At what biaxial strain in the (001) plane does the strain normal to the plane of SiO2 (C222_1) come to 1.15 %, within a tolerance of 0.20 %? Calculations with Tersoff in LAMMPS are used to find out. Calculations for this entry are available only at -2.4, -1.2, +1.2 and +2.4 %.

A first calculation at -2.4 % returns 2.29 %. The value so far is too high, and since a crystal that is stretched in a plane usually gets thinner across it, the next setting to try is +1.2 %, which gives -0.88 %. Taking a straight line through the previous two runs, the target falls at about -1.1 %, and the closest setting that can be used, -1.2 %, produces 1.01 %. With this the result falls inside the tolerance, so no further runs are needed.